It was to be found which of 13 crystals of 5 elements reaches a band gap of 1.4 eV, within 0.1 eV. For this, the candidates were calculated one at a time with PBE, using CP2K 2026.2. Before these calculations, the structures were relaxed with PBEsol. The mean atomic mass is already known for every candidate and is listed below:

| candidate | structure | mean atomic mass (u) |
|---|---|---|
| NaLiTiMoO6 | R3 | 27 |
| BaSr2Sn4PbO12 | P4/mmm | 59 |
| Sc4Zn4Cd2PdPt | Cm | 81 |
| MgZnCd4Te4Se2 | P3m1 | 101 |
| SrCaGa2H2F8 | I4/mmm | 30 |
| Y4TaNb2SbO16 | C2 | 46 |
| Ba3Pd6SbAs2P3 | Cm | 94 |
| HfTiSnPbO6 | F-43m | 65 |
| BaCdWMoO8 | I-4 | 55 |
| Al2GaInS5O | P1 | 41 |
| Sn2Pb6Te2Se5S | Pm | 135 |
| SrMgZrHfO6 | Pmm2 | 48 |
| Mn4Al8Co2CuAu | Fmmm | 51 |

Earlier results for crystals of 5 elements show that those with a higher mean atomic mass mostly have a smaller band gap, and this was used to guide the choice of candidates. For MgZnCd4Te4Se2, the first candidate, the band gap came out as 0.6 eV. Too low, so the search moved to a lower mean atomic mass, choosing Sc4Zn4Cd2PdPt at 81 u. It gave 0.0 eV. The rule of thumb did not hold for Sc4Zn4Cd2PdPt: its result lies further from the target. So more than the mean atomic mass counts, and further candidates were calculated. To bring the result up, Mn4Al8Co2CuAu was taken next, as its mean atomic mass of 51 u is lower. It gave 0.0 eV. Too low a result was obtained, and the next candidate, NaLiTiMoO6, was picked for its lower mean atomic mass of 27 u. Its result is 2.4 eV. From a straight line through the last two results, a mean atomic mass of about 37 u would be needed. Al2GaInS5O, with 41 u, is the closest of those left and gave 1.4 eV. This agrees with the target of 1.4 eV within the tolerance, and the search was concluded with this crystal. In total, five runs were made.